The aim was a maximum zone-centre phonon frequency without LO shift of 318 cm⁻¹ for MgW (Cmmm), to within 2 cm⁻¹, by adjusting the biaxial strain in the (010) plane. The calculations used PET-OMat-S in UPET. It should be said that the calculations are restricted to -3, -2, -1 and 0 %.

At 0 %, the calculation gives 287 cm⁻¹. With the first run at the end of the available range giving a value that is too low, all remaining settings lie on one side of it. Of these, −2 % is tried next and gives 319 cm⁻¹.

This agrees with 318 cm⁻¹ within the tolerance, so no further runs are needed. For reference, interpolation between the calculated points puts the exact value of 318 cm⁻¹ at roughly −1.94 %.